Locating the pressure at which ZnHgSe2 (P3m1) reaches a target density

Using PET-MAD-S 1.6 in UPET 0.3.1, we look for the pressure at which the density of ZnHgSe2 (P3m1) equals 6.74 g/cm³ to within 0.01 g/cm³. For this question the available settings are 0, 0.5, 1 and 1.5 GPa. Intermediate values cannot be run.

We start at 1 GPa and obtain 6.87 g/cm³. The result so far is too high, and pressure raises the density. On that basis the search continues with 0.5 GPa, which returns 6.81 g/cm³. A straight line through the last two runs reaches the target at about −0.08 GPa. The nearest available setting is 0 GPa, which gives 6.74 g/cm³. This is within the tolerance, so the search ends here.